For Al3B5N8 (Amm2), the pressure required to bring the volume per atom to 9.55 Å³, within 0.06 Å³, was established by a series of r2SCAN+D3(BJ) calculations with VASP. Runs can be performed only at the settings 0, 2, 4 and 6 GPa, and no intermediate values are accessible.

At 0 GPa, a value of 10.87 Å³ was obtained. The value obtained so far was too high. Since pressure lowers the volume per atom, the search moved to 2 GPa, which gave 10.27 Å³. A linear estimate from the previous two runs suggests 4.4 GPa. Accordingly, 4 GPa was chosen as the nearest available setting, yielding 9.87 Å³. The target is reached at about 5.6 GPa according to a straight line through the last two results. At 6 GPa, the closest available setting, 9.57 Å³ was found. This result agrees with the target within the tolerance, so that no further runs were required.